I wanted to find the biaxial strain in the (0001) plane at which InAlN2 (P3m1) has a band gap of 2.051 eV, give or take 0.004 eV, and used HSE06@PBE in GPAW to get there. I took the crystal structures from an earlier relaxation with PBEsol and did not relax them again. Keep in mind that I can only compute at -1.6, -0.8, 0, +0.8 and +1.6 %.

First I tried 0 %. That gives 2.037 eV. That falls short of the target. With only one run the direction is unknown, so I checked -0.8 %, which gives 2.012 eV. From a linear estimate on the last two runs, the target should be at about +0.45 %. I went with +0.8 %, the nearest option, and it gives 2.050 eV. This is close enough to 2.051 eV, so no further runs were needed.